Calculations with PET-OMAD-S+D3(BJ) in UPET were used to determine the pressure at which the lattice parameter c of H3CF (P2_1/c) reaches 6.222 Å, within 0.020 Å. No settings other than 0, 0.5, 1 and 1.5 GPa were considered in the calculations.

The value obtained in the first run, at 0 GPa, is 6.673 Å.

The next run used 0.5 GPa, which gave 6.471 Å. This setting was chosen on the side indicated by physics, since pressure usually shortens the lattice parameters and the preceding value was too high.

By a linear estimate from the last two runs, the target lies at about 1.12 GPa. The run is made at the nearest available setting, 1 GPa, and gives 6.332 Å.

A linear estimate through the last two results gives about 1.40 GPa. The closest available setting, 1.5 GPa, is used next and yields 6.234 Å.

This value lies within the tolerance, so the search was concluded after four runs.